### Searching among crystals of space group P4mm that contain germanium for a target c-axis Drude plasma energy

The aim is to find which of 11 crystals of space group P4mm that contain germanium has a c-axis Drude plasma energy of 2.54 eV, within 0.09 eV. The c-axis Drude plasma energy is calculated for one candidate at a time with r2SCAN in the unnamed plane-wave code. Earlier calculations give the following values of volume per atom for the candidates.

| candidate | volume per atom (Å³) |
|---|---|
| Ni2Ru2SiGe | 12.67 |
| Ti2Mo2SiGe | 15.69 |
| Ti2V2SiGe | 14.66 |
| WMoSi2Ge2 | 14.20 |
| Pt2SiGe | 15.28 |
| HfTaV2Ge2 | 15.73 |
| Ni2Pt2SiGe | 13.11 |
| Ti2W2SiGe | 15.85 |
| TiWGe2 | 15.52 |
| VIrRuGe | 13.71 |
| Ni2Ir2SiGe | 12.70 |

Among crystals of space group P4mm that contain germanium, a larger volume per atom has mostly come with a lower c-axis Drude plasma energy in earlier results. The search used this to decide which candidate to try.

1. The first candidate is Ni2Ir2SiGe, and its c-axis Drude plasma energy comes out as 3.79 eV.
2. The value lies above the target. The next candidate, WMoSi2Ge2, has a larger volume per atom of 14.20 Å³ and gives 2.57 eV.

This crystal is therefore the one the search was looking for.